# Adjusting the pressure to set the mean nearest-neighbour distance of PdSb (NiAs type)

The aim here is to find the pressure at which PdSb (NiAs type) has a mean nearest-neighbour distance of 2.7316 Å, to within 0.0010 Å, using PBEsol in VASP. Runs are only possible at the following settings: 0, 1, 2 and 4 GPa.

We start at 0 GPa, which gives 2.7391 Å. So far the value is too high. Since pressure usually brings the atoms closer together, the next run moves to the side that this points to, with 1 GPa, and gives 2.7317 Å. The result falls within the tolerance, which completes the search in two runs.